## Which of the crystals of space group R3m has the wanted volume per atom

The task is to find, among 11 crystals of space group R3m, one whose volume per atom is 17.4 Å³ to within 0.6 Å³. Each candidate is calculated separately with PET-MAD-S 1.6+D3(BJ) in UPET.

For all candidates, the mean atomic mass is known in advance:

```json
[
  {"candidate": "SnPbSb2", "mean atomic mass (u)": 142.36},
  {"candidate": "MoS2", "mean atomic mass (u)": 53.36},
  {"candidate": "ScInN2", "mean atomic mass (u)": 46.95},
  {"candidate": "AlIn4P5", "mean atomic mass (u)": 64.11},
  {"candidate": "Al4SbP3", "mean atomic mass (u)": 40.33},
  {"candidate": "Al7GaP8", "mean atomic mass (u)": 31.65},
  {"candidate": "AlIn4As5", "mean atomic mass (u)": 86.09},
  {"candidate": "SbAsTe2S", "mean atomic mass (u)": 96.79},
  {"candidate": "BiSbTeS2", "mean atomic mass (u)": 104.49},
  {"candidate": "MgCd4Te3Se2", "mean atomic mass (u)": 101.47},
  {"candidate": "AlIn4Sb5", "mean atomic mass (u)": 109.51}
]
```

For crystals of space group R3m, earlier results show that mean atomic mass and volume per atom mostly rise together: a higher mean atomic mass usually means a larger volume per atom. The choice follows from this.

First, SbAsTe2S is calculated. The result is 27.8 Å³. This is too high, so the next candidate should have a lower mean atomic mass: ScInN2, with 46.95 u. It gives 14.9 Å³. A straight line through the last two results puts the target at a mean atomic mass of about 56.61 u. Among the remaining candidates, MoS2 comes nearest, with 53.36 u, and gives 17.8 Å³. Its value matches the target of 17.4 Å³ within the tolerance, and the search stops after three runs.